At which biaxial strain in the (10-10) plane does the strain normal to the plane of InPdSn2 (P-3m1) equal −2.954 %, within 0.300 %? The question is answered by PET-OMat-S calculations in UPET 0.3.1. The setting can take only the values -2.4, -1.2, +1.2 and +2.4 %, and no others are available for calculation.

Starting at +1.2 %, the calculation gives −1.627 %.
At this stage the result was too high. It is known that a crystal that is stretched in a plane usually gets thinner across it. Accordingly, the search moved to +2.4 %, where the calculated value was −3.093 %.
This satisfies the tolerance. In total the search comprised two runs.